Finding the pressure at which GeSn2C (Pmn2_1) reaches a target lattice parameter c

To find out at which pressure the lattice parameter c of GeSn2C (Pmn2_1) equals 5.3617 Å to within 0.0030 Å, a series of LDA calculations was run in CP2K. Only the settings 0, 1, 2 and 3 GPa were available for the runs.

At 0 GPa, the first calculation gives 5.4230 Å. It is known that pressure usually shortens the lattice parameters. As the current value was too high, this pointed towards 2 GPa, and that run returned 5.3816 Å. A straight line through the last two runs reaches the target at about 3.0 GPa, so the next run was made at the nearest available setting, 3 GPa, which gives 5.3624 Å. As this falls within the allowed deviation from 5.3617 Å, the search stopped here, having taken three runs in total.